### Screening of crystals of three elements for a specified effective hole mass

Among 11 crystals of three elements, a crystal with an effective hole mass of 0.599 mₑ, within 0.020 mₑ, was sought by calculating the effective hole mass of one candidate after another with PBEsol+D3 in SIESTA. The underlying structures are those obtained from an earlier relaxation with PBEsol. Values of the minimum direct gap from earlier calculations are available for all candidates and are given in the table.

```
candidate  structure  minimum direct gap (eV)
Al5As3P2         R3m                    2.109
Cd7HgS8           Cm                    1.069
Ga2CdSe4         I-4                    1.487
ZnSiO3          Imm2                    2.650
Ga5InP6           R3                    1.228
MgZn4S5          I-4                    2.564
GaAlN2          P3m1                    2.943
Cd7HgTe8          Cm                    0.602
Cd7HgSe8          Cm                    0.496
MgAg6Cl8       Fm-3m                    1.217
Si6SnC7          R3m                    2.104
```

In earlier results for crystals of three elements, the minimum direct gap and the effective hole mass mostly rise together, and this relation guided which candidate came next. Starting with Cd7HgSe8, the calculation gives an effective hole mass of 0.153 mₑ. Since the value falls short of the target, the next candidate is Si6SnC7, whose minimum direct gap is larger at 2.104 eV. Its result is 0.587 mₑ. Its result meets the target of 0.599 mₑ within the tolerance, which identifies it as the crystal sought.